Calculations with PBEsol in GPAW are used to find out at which biaxial strain in the (001) plane the minimum direct gap of Al2CuAgSe4 (I-4) equals 0.83 eV, to within 0.01 eV. No run can be made at settings other than -2, -1, 0, +1 and +2 %.

At 0 %, the first calculation gives 0.90 eV. The value is too high. Since one run alone does not tell which direction lowers it, a second run follows at -1 %, giving 0.93 eV.

A straight line through the last two runs reaches the target at about +2.3 %. The nearest available setting is +2 %, which gives 0.84 eV. This result is within the tolerance, so the search ends here.

Each run mentioned above is summarised in the table that follows, in the order it was made.

```json
[
  {"strain (%)": 0, "minimum direct gap (eV)": 0.90},
  {"strain (%)": -1, "minimum direct gap (eV)": 0.93},
  {"strain (%)": 2, "minimum direct gap (eV)": 0.84}
]
```